### Biaxial strain in the (0001) plane required for a target density of NbW2CN2 (P-6m2)

Target: a density of 13.994 g/cm³ for NbW2CN2 (P-6m2), within 0.030 g/cm³, set by biaxial strain in the (0001) plane. Runs use PBEsol in GPAW. The accessible settings are limited to -2.4, -1.6, -0.8 and 0 %.

A first run at 0 % yields 13.475 g/cm³. The value so far is too low. Since stretching a crystal usually lowers its density, the next setting is -1.6 %, which gives 13.812 g/cm³.

The last two runs, joined by a straight line, reach the target at about -2.46 %. The run at -2.4 %, the nearest setting, yields 13.983 g/cm³. The target 13.994 g/cm³ is met within the tolerance, which ends the search after three runs.